## Which of the films that contain gallium has the ionisation energy we are after

Which of the 12 films that contain gallium has an ionisation energy of 8.14 eV, give or take 0.09 eV? I checked one candidate at a time with HSE06@PBE calculations in GPAW. Relaxation of the structures was done earlier, with LDA.

From calculations done before, the band gap of each candidate is as follows:

```
candidate	crystal structure	film	band gap (eV)
GaAlP2(11-20)	P3m1	11.5 Å	2.25
GaAlN2(11-20)	P3m1	7.8 Å	3.49
Al2Ga3N5(110)	–	8 Å, Al at the surface	2.94
Al2GaInO6(10-10)	P-3m1	10.9 Å	3.38
AlGaO3(100)	C2/m	5.8 Å	5.07
AlGa4As5(010)	Cm	4.0 Å	2.30
Ga2SbAs(110)	–	9 Å, As at the surface	1.13
AlGa2Sb3(11-20)	P3m1	8.6 Å	1.13
GaAlAs2(010)	Cm	7.9 Å	2.21
Ga3AlAs4(010)	Cm	4.0 Å	2.52
AlGa2In2As5(010)	Cm	6.1 Å	0.85
Ga3AsP2(11-20)	P3m1	7.7 Å	1.71
```

For films that contain gallium, previous results suggest that the band gap and the ionisation energy mostly rise together. Candidates with a larger band gap should therefore have a higher ionisation energy, and I chose on that basis.

Al2Ga3N5(110) came first and gave 6.22 eV. The value was below the target. Going to a larger band gap meant AlGaO3(100), at 5.07 eV, which gave 8.09 eV. That matches the target of 8.14 eV, so the search among the crystals ended here after two runs.